Using PBE in VASP 6.6.1, we calculate the transverse speed of sound of one candidate at a time, looking among 12 crystals that contain aluminium for one that gives 2.9 km/s within 0.1 km/s. Before starting, it helps to list what we already know: the mean atomic mass of every candidate.

| candidate | structure | mean atomic mass (u) |
|---|---|---|
| TaMnAlRh | F-43m | 91.4 |
| AlN | wurtzite | 20.5 |
| Al4As3P | P3m1 | 45.5 |
| GaAlN2 | R3m | 31.2 |
| AlNi3C | Pm-3m | 43.0 |
| Al2In3BN6 | P31m | 41.1 |
| ZnAlInS4 | R3m | 47.9 |
| Al6As3P2N | P31m | 38.6 |
| Al2O3 | R-3c | 20.4 |
| Al3NiCu2 | P-3m1 | 44.5 |
| ScAlAs2 | P3m1 | 55.4 |
| Al4RuMo | Cmmm | 50.8 |

A useful pattern from earlier results: among crystals that contain aluminium, a higher mean atomic mass mostly comes with a lower transverse speed of sound. We will use this as a guide. To begin, we take Al4RuMo, which gives 2.7 km/s. Too low. The next candidate should have a lower mean atomic mass, so we take ZnAlInS4, at 47.9 u, and get 2.7 km/s. The result is below the target. Following the rule of thumb, we move to a lower mean atomic mass and choose Al3NiCu2 (44.5 u), which gives 3.0 km/s. This is within the tolerance of the target, so this crystal is the one we were looking for.